The target is an elastic constant C33 of 274 GPa, with a tolerance of 10 GPa, among 9 crystals of space group P4/mmm. Each candidate is calculated separately with MACE-MPA-0 in MACE 0.3.16. Earlier calculations give the volume per atom for every candidate, listed below.

| candidate | volume per atom (Å³) |
|---|---|
| TiZnCo6C2 | 10.4 |
| MnCd2Cu | 17.2 |
| Na6BiAs | 25.6 |
| Li2ZnSeO | 13.2 |
| FeCo2Pt3 | 13.7 |
| Ca2NbAlO6 | 12.0 |
| Mg2SnPBr3 | 26.2 |
| NdTiSO2 | 15.1 |
| Ti2MnCo | 13.0 |

Earlier results for crystals of space group P4/mmm show that those with a larger volume per atom mostly have a lower elastic constant C33. That guides the choice of the next candidate.

For MnCd2Cu, the first candidate, the result is 102 GPa. Too low. The next candidate is Ca2NbAlO6, whose volume per atom is smaller at 12.0 Å³, and it gives 294 GPa. From the last two results, the linear estimate is a volume per atom of about 12.5 Å³. Among those left, Ti2MnCo is nearest with 13.0 Å³. It gives 267 GPa. With 267 GPa, Ti2MnCo meets the target, reached in three runs.